Target: volume per atom of 28.871 Å³, within 0.600 Å³, among 9 crystals of two elements. Method revPBE+D3(BJ), program GPAW, one candidate per run. The candidates are listed with their known mean atomic masses:

| candidate | structure | mean atomic mass (u) |
|---|---|---|
| MgO | rock salt | 20.2 |
| InAg | P4/mmm | 111.3 |
| LaHg | CsCl type | 169.8 |
| AlP | wurtzite | 29.0 |
| ZnO | rock salt | 40.7 |
| InP | wurtzite | 72.9 |
| SnS2 | CdI2 type | 60.9 |
| InAs | rock salt | 94.9 |
| BP | wurtzite | 20.9 |

Among crystals of two elements, earlier results indicate that a higher mean atomic mass mostly goes with a larger volume per atom. The choice of candidates was guided by this. Starting with InAs, a volume per atom of 22.262 Å³ is obtained. This is too low, so a crystal with a higher mean atomic mass is taken next: LaHg, with 169.8 u. It gives 28.620 Å³. With this result the search ends, since this crystal is the one being looked for.